# Adjusting share of In replaced by Al to reach a set lattice parameter a for In2AsP (Pm)

PET-OMAD-S calculations in UPET 0.3.1 are used to find at which share of In replaced by Al the lattice parameter a of In2AsP (Pm) equals 6.998 Å, within 0.040 Å. Calculations can be carried out only at the following settings: 0, 16.7, 50, 83.3 and 100 %.

Starting at 16.7 %, the result is 7.245 Å. Since the value is too high and a single run gives no direction, a second run follows at 0 %, giving 7.327 Å. Wrong direction. At 50 %, on the other side, the result is 7.081 Å.

The last step went the right way but not far enough, so the next run is at 100 %, further on. It gives 6.823 Å. Since the results at 50 % and 100 % bracket the target, 83.3 % is tried next and gives 6.903 Å. No setting meets the tolerance. The target of 6.998 Å lies between the results for 50 % and 83.3 %, which are neighbouring settings, but neither result is close enough. The closest is 50 %, with 7.081 Å. A straight line between the two results reaches the target at about 66 %.